**Selection among crystals of space group Cm by density**

Which of 12 crystals of space group Cm has a density of 4.6 g/cm³, within 0.1 g/cm³? The density is calculated with PET-MAD-S 1.6+D3(BJ) in UPET 0.3.1, one candidate at a time.

Known mean atomic masses of the candidates:

| candidate | mean atomic mass (u) |
|---|---|
| Bi2Sb2Te2Se3S | 118.6 |
| Ga3InN4 | 47.5 |
| Al2GaBN4 | 23.8 |
| ScB7N8 | 14.5 |
| Hg4Se3S | 133.9 |
| AlGa4Sb3P2 | 73.3 |
| NbVO5 | 32.0 |
| Mo4SeS7 | 57.3 |
| ZrHf3Se7S | 101.0 |
| TiPtSe2S2 | 77.5 |
| Sc4AlIn3N8 | 41.5 |
| GaInN2 | 53.1 |

Among crystals of space group Cm, earlier results show a common trend: the higher the mean atomic mass, the higher the density, in most cases. This trend directs the search.

We start with ZrHf3Se7S, which gives 6.7 g/cm³.

Since the value exceeds the target, we turn to a crystal with a lower mean atomic mass, GaInN2 (53.1 u). Its result is 6.7 g/cm³.

The result is above the target. The next candidate should have a lower mean atomic mass, and ScB7N8 (mean atomic mass 14.5 u) gives 2.6 g/cm³.

Linear estimate from the last two results: the target should lie at a mean atomic mass near 33.3 u. The closest remaining candidate is NbVO5, with 32.0 u. Its result is 4.1 g/cm³.

From a linear estimate, the target corresponds to a mean atomic mass of roughly 37.8 u. We therefore calculate Sc4AlIn3N8, whose mean atomic mass of 41.5 u is nearest to this, and obtain 6.1 g/cm³.

After five runs, the search stops. The guiding rule, applied to the results so far, calls for a mean atomic mass between 32.0 u and 41.5 u, and no candidate that remains untried has a mean atomic mass in that interval. The nearest value was found for NbVO5: 4.1 g/cm³.